### Choice of the share of Ge replaced by Si for a prescribed lattice parameter c of PdGe (Pnma)

We determine the share of Ge replaced by Si at which the lattice parameter c of PdGe (Pnma) reaches 6.3372 Å within 0.0030 Å, using SevenNet-0 calculations in SevenNet. Calculations are available only at the following settings: 0, 6.25, 12.5 and 25 %.

At 25 %, the initial calculation yields 6.3822 Å. An extreme setting was tried first. Its result was too high, which leaves only the settings on one side of it. Of these, 12.5 % is run next and gives 6.3478 Å. From a straight line through the last two runs, the target lies at about 8.6 %. The run at 6.25 %, the closest available setting, gives 6.3360 Å. The target of 6.3372 Å is thus reached within tolerance after three runs.

The complete run sequence, in order of execution, is given below.

| share replaced (%) | c (Å) |
|---|---|
| 25 | 6.3822 |
| 12.5 | 6.3478 |
| 6.25 | 6.3360 |